### A target band gap among crystals that contain boron

Calculations with HSE03 in the unnamed code are used to find which of 11 crystals that contain boron reaches a band gap of 3.575 eV, within 0.200 eV. We go through the candidates one by one. The atomic positions and cell shapes had already been relaxed with rVV10. The present calculations start from those structures.

Each candidate comes with a known mean atomic mass, as listed here.

| candidate | mean atomic mass (u) |
|---|---|
| BAs (Fmm2) | 42.9 |
| B3As (Cm) | 26.8 |
| BN (Fmm2) | 12.4 |
| AlB5As6 (P-62m) | 44.2 |
| GaB3As2N2 (Pmm2) | 35.0 |
| AlB5N6 (P-62m) | 13.8 |
| BN (P6_3/mmc) | 12.4 |
| BSbN2 (Amm2) | 40.1 |
| GaB3Sb2N2 (Pmm2) | 46.7 |
| AlB5P6 (P-62m) | 22.2 |
| AlBN2 (Amm2) | 16.5 |

In earlier results for crystals that contain boron, crystals with a higher mean atomic mass mostly show a smaller band gap. The choice of candidate follows this trend.

We begin with BN (P6_3/mmc). Its band gap comes out as 4.652 eV. Too high. To bring the value down, we move to a higher mean atomic mass. The next candidate is AlBN2 with 16.5 u, and it gives 3.605 eV. That value is near enough to the target, and we stop here with this crystal.